Using VASP 6.6.1 with r2SCAN, we search for the share of Zn replaced by Cd that brings the band gap of MgZn3O4 (Cmc2_1) to 0.87 eV within 0.02 eV. Calculations are available only at 0, 16.7, 66.7, 83.3 and 100 %.

The first run, at 16.7 %, gives 1.54 eV. A second point is needed, as the value is too high and its trend unknown. At 0 %, it is 1.83 eV. Linear estimation puts the target at about 55 %. The nearest setting available is 66.7 %, giving 1.01 eV.

From a straight line through the last two points, the target lies near 78 %. The run at 83.3 %, closest to it, yields 0.90 eV. The last step did not go far enough. The next run, at 100 %, gives 0.86 eV. This is within tolerance, and the search ends.